At which strain along [010] under uniaxial stress does the mean nearest-neighbour distance of MgSnO2 (Imma) reach 2.050 Å, within 0.001 Å? We answer this with LDA calculations in SIESTA. Only 0, +0.5, +1 and +1.5 % can be chosen as settings for a run.

We start at 0 % and obtain 2.048 Å. The value so far is too low. Since stretching a crystal usually moves its atoms apart, the next run uses +1 %, which gives 2.054 Å.

Drawing a straight line through the last two points, we expect the target at about +0.33 %. At +0.5 %, the nearest setting we can use, the result is 2.051 Å. Since this lies within the tolerance, we stop here.